## Finding the biaxial strain in the (100) plane that gives HfWO5 (Pm) a chosen mean nearest-neighbour distance

The goal is the biaxial strain in the (100) plane at which HfWO5 (Pm) has a mean nearest-neighbour distance of 1.8982 Å, to within 0.0010 Å. Each run uses PBE in CP2K. Calculations can be done for 0, +1, +2 and +3 % and for no other setting.

We start at 0 % and get 1.8893 Å. Current value: too low. Because stretching a crystal usually moves its atoms apart, we move to +1 %. Result: 1.8951 Å. A straight line through the last two results points to +1.5 %. The nearest setting we can use is +2 %. It gives 1.9012 Å. No setting meets the target of 1.8982 Å. The neighbouring settings +1 % and +2 % bracket it, but neither result is within the tolerance. The closer one is +2 %, with 1.9012 Å. A straight line between the two results reaches 1.8982 Å at about +1.5 %.